Among 14 crystals of space group I-4m2, one with a formation energy of -2.3430 eV/atom, within 0.0900 eV/atom, is sought. Candidates are calculated one at a time with PBE in CP2K 2026.2.

Earlier calculations give the volume per atom of each candidate, as listed below.

| candidate | volume per atom (Å³) |
|---|---|
| TiCoNiSi2 | 12.876 |
| In2SnTe2S2 | 28.765 |
| LaPdRuSn2 | 23.301 |
| Si2Ge3Sn | 24.495 |
| Al3SbAs2 | 25.756 |
| HfTiO4 | 12.788 |
| Sc2GeSe4 | 23.909 |
| NbSiO4 | 11.283 |
| Cd3Se2S | 28.741 |
| Al2InSbP2 | 25.673 |
| Ga2GeTe4 | 28.564 |
| Al2InSbAs2 | 27.754 |
| Zn3Se2S | 22.591 |
| Al2InSbN2 | 17.583 |

For crystals of space group I-4m2, earlier results show that the formation energy is mostly higher when the volume per atom is larger, so the next candidate is chosen with that in mind. First up is In2SnTe2S2, with a result of -0.2750 eV/atom. Too high, so the search moves to a smaller volume per atom. TiCoNiSi2, at 12.876 Å³, gives -0.5851 eV/atom. That lies above the target. Choosing a smaller volume per atom leads to NbSiO4, at 11.283 Å³, which gives -2.3068 eV/atom. This crystal meets the target within the tolerance, which ends the search.